# Picking one of the films with (001) faces that contain oxygen by its electron affinity

The question: which of 11 films with (001) faces that contain oxygen has an electron affinity of 2.4 eV, within 0.1 eV? The electron affinity is calculated with PBEsol in VASP, one candidate at a time.

The band gap of every candidate is known from earlier calculations. Here they are.

| candidate | crystal structure | film | band gap (eV) |
|---|---|---|---|
| Mg2ZnO3(001) | C2/m | 17.0 Å | 2.0 |
| Ga2O3(001) | C2/m | 11.3 Å | 1.1 |
| Ba2SnO4(001) | I4/mmm | 13.3 Å | 2.5 |
| ZrTiO4(001) | C2/m | 14.4 Å | 2.6 |
| ZrO2(001) | I4_1/amd | 5.3 Å | 3.6 |
| SnO2(001) | – | 8 Å, O at the surface | 0.7 |
| MgGeO3(001) | C2/m | 18.7 Å | 2.5 |
| SrCuO2(001) | Cmcm | 3.9 Å | 0.4 |
| Bi2O3(001) | P-42_1c | 8.3 Å | 1.8 |
| HfTiSeO3(001) | – | 7 Å, Se at the surface | 1.3 |
| TaAlTeO3(001) | – | 10 Å, Te at the surface | 0.2 |

The trend holds within films with (001) faces that contain oxygen. Earlier results link a larger band gap to a smaller electron affinity in most cases. So the band gap guides the choice. We start with Bi2O3(001). The result is 4.5 eV. The result is too high. ZrTiO4(001) has a larger band gap, namely 2.6 eV. It comes out at 3.6 eV. We are above the target. We pick a crystal with a larger band gap. That is ZrO2(001), with 3.6 eV, and it gives 2.4 eV. The target was 2.4 eV. This crystal meets it, so the search stops here.